Suppose we need a crystal with a Debye temperature of 692 K, within 20 K, from a set of 16 crystals of space group P-3m1. Calculations with MACE-MPA-0 in MACE 0.3.16 are done for one candidate after another. The following table gives the volume per atom of the candidates, as found in earlier calculations.

| candidate | volume per atom (Å³) |
|---|---|
| Ti5NbN6 | 9.75 |
| Sn6SeS5 | 25.56 |
| Ir2RuSi6 | 15.57 |
| WMo3N4 | 9.93 |
| Ti3CN2 | 9.75 |
| Zr5NbN6 | 12.02 |
| YGaCu2O4 | 13.83 |
| LaLu2YO6 | 15.48 |
| FeMoP2 | 12.83 |
| Hf5NbN6 | 11.55 |
| CrMo2N3 | 9.51 |
| ScGaCu2O4 | 12.42 |
| Ni5Pd | 11.81 |
| AlGa2InO6 | 11.02 |
| NiAu2PdSn4 | 21.28 |
| TiNbC2 | 11.29 |

The choice is guided by a trend seen in earlier results for crystals of space group P-3m1: a larger volume per atom mostly comes with a lower Debye temperature.

Starting with AlGa2InO6, we obtain 530 K. This is too low, so we turn to a crystal with a smaller volume per atom: Ti5NbN6, with 9.75 Å³. It gives 794 K. A straight line through the last two results puts the target at a volume per atom of about 10.24 Å³. Of the remaining candidates, WMo3N4 comes nearest with 9.93 Å³, and it gives 686 K. The result agrees with 692 K within the tolerance, so this is the crystal that was sought.